## The net spin moment per atom of crystals of two elements and the search for a specified value

Which of 11 crystals of two elements has a net spin moment per atom of 1.62 μB, to within 0.10 μB? To answer this, candidates are calculated one after another with LDA+U in VASP 6.6.1. Values of the mean nearest-neighbour distance from earlier calculations are listed below for all candidates.

| candidate | structure | mean nearest-neighbour distance (Å) |
|---|---|---|
| MnO | R-3m | 2.18 |
| GdSb | rock salt | 3.06 |
| GdAs | rock salt | 2.88 |
| VCl2 | CdI2 type | 2.47 |
| GdBi | rock salt | 3.12 |
| NiO | R-3m | 2.02 |
| Gd2O3 | P-3m1 | 2.29 |
| AmO2 | fluorite | 2.31 |
| MoO2 | P4_2/mnm | 1.98 |
| GdIn3 | Cu3Au type | 3.21 |
| MnF2 | rutile | 2.07 |

Earlier results for crystals of two elements show that those with a larger mean nearest-neighbour distance mostly have a larger net spin moment per atom. This guides the choice of candidates.

Starting with Gd2O3, one obtains a net spin moment per atom of 2.80 μB. Since the result is too high, the search moves to a smaller mean nearest-neighbour distance. The candidate MoO2, whose mean nearest-neighbour distance is 1.98 Å, gives 0.67 μB. A linear estimate from the two latest results gives a mean nearest-neighbour distance of approximately 2.12 Å. Of the candidates not yet calculated, MnF2 lies nearest at 2.07 Å, and it yields 1.67 μB. Accordingly, this is the crystal sought, and the search is concluded.